The target is a maximum zone-centre phonon frequency without LO shift of 795.1 cm⁻¹ for Al2GaN3 (P4/nmm), with a tolerance of 3.0 cm⁻¹. We vary the pressure and calculate each setting with PBEsol in VASP. We can run the calculation at 0, 5, 10 and 20 GPa, and at no other setting.

Our starting point is 20 GPa, which gives 855.4 cm⁻¹.

Because the first run already sat at the end of the range and came out too high, every remaining setting lies on one side of it. We therefore continued with 5 GPa and obtained 811.7 cm⁻¹.

From the last two runs, a linear estimate gives about -0.7 GPa. At 0 GPa, the nearest available setting, the result is 794.4 cm⁻¹.

That is close enough to the target of 795.1 cm⁻¹, and the search stops after three runs.

All runs from this section are summarised below, listed in the order in which they were done.

| pressure (GPa) | max. phonon at Γ, no LO shift (cm⁻¹) |
|---|---|
| 20 | 855.4 |
| 5 | 811.7 |
| 0 | 794.4 |